Which of 11 films with (110) faces reaches an ionisation energy of 7.975 eV, within 0.100 eV? We answer by computing candidates in turn with LDA in GPAW. The geometries come from an earlier relaxation with PBEsol. Previous calculations provide the band gap for all candidates. The table below collects them.

```
candidate,crystal structure,film,band gap (eV)
Ge2SnPb3Te6(110),–,"10 Å, Ge at the surface",0.38
Hf3Sn3Te2S10(110),–,"8 Å, Te at the surface",0.26
CdS(110),zinc blende,6.2 Å,1.61
TiSnS4(110),Imma,10.0 Å,0.78
Zn2SeO(110),–,"8 Å, O at the surface",0.46
ZnBeO2(110),I-42d,9.0 Å,2.73
GaAgTe2(110),I-42d,4.5 Å,1.77
In5Sb2As3(110),–,"11 Å, Sb at the surface",0.31
GaAgSe2(110),I-42d,6.3 Å,1.35
CdSe(110),zinc blende,8.6 Å,1.23
SiGeO4(110),I4_1md,4.3 Å,3.12
```

Among films with (110) faces, those with a larger band gap mostly have a higher ionisation energy, according to earlier results. The search uses this trend.

We compute CdS(110) first and obtain 6.073 eV. The result undershoots. A larger band gap should help, so we take SiGeO4(110) (3.12 eV). It returns 8.968 eV. Fitting a straight line to the last two results gives a band gap of about 2.60 eV. Of the candidates left, ZnBeO2(110) lies closest with 2.73 eV. The calculation returns 6.732 eV. The search ends without a match. The results so far and the search rule place the wanted crystal at a band gap between 2.73 eV and 3.12 eV. No untried candidate has a band gap in that range. The closest result was that of SiGeO4(110), at 8.968 eV.